I looked for one of 13 films with (100) faces with a surface energy of 2.6 J/m² within 0.1 J/m², calculating the candidates one by one with PET-OMAD-S+D3(BJ) in UPET. For each candidate, the mean nearest-neighbour distance is known from earlier work, and I've listed it below.

```
candidate         crystal structure    film  mean nearest-neighbour distance (Å)
Ag3PS4(100)                  Pmn2_1   7.5 Å                                2.189
Sc5InN6(100)                   C2/m  20.5 Å                                2.195
Mg2Sn3O8(100)                  C2/m  14.8 Å                                2.007
GaAlN2(100)                  Pmn2_1   7.9 Å                                1.853
HfO2(100)                  P4_2/nmc   8.9 Å                                2.040
ScGaN2(100)                  Pmn2_1   6.7 Å                                1.918
AlIn2SbAs2(100)                Imm2   6.5 Å                                2.573
AlGa2P3(100)                  I-4m2   3.9 Å                                2.287
Ga5As3P2(100)                  Imm2   3.9 Å                                2.334
Zn3Hg2Te5(100)                I-4m2   6.6 Å                                2.638
ScNbO4(100)                  Pmn2_1   5.1 Å                                1.912
Sc2GeTe2Se2(100)               Imm2   5.6 Å                                2.603
AlGa2Sb3(100)                 I-4m2   8.8 Å                                2.629
```

Past results for films with (100) faces show the mean nearest-neighbour distance and surface energy moving in opposite directions for the most part, with a larger mean nearest-neighbour distance generally meaning a lower surface energy. That shaped the order of the search. First up was AlGa2Sb3(100), at 0.8 J/m². Since the result is below the target, I picked GaAlN2(100), whose mean nearest-neighbour distance is smaller, at 1.853 Å. It came out at 2.5 J/m². This crystal fits the target, so no further candidates needed checking.